### Progress on finding the biaxial strain in the (001) plane that gives Si5GeN8 (Pm) the wanted density

Our aim was to locate the biaxial strain in the (001) plane at which Si5GeN8 (Pm) has a density of 3.388 g/cm³, allowing a deviation of 0.009 g/cm³, and we did this through a series of PBE calculations in VASP 6.6.1. Only the settings 0, +1.5, +3 and +4.5 % were available for runs, and no values between them have been computed.

The search opened with a run at 0 %, which gave 3.523 g/cm³. Since stretching a crystal usually lowers its density, and the value found so far was too high, the search shifted to +3 %, where the result was 3.394 g/cm³. This lies within the tolerance, so the search ended here after two runs.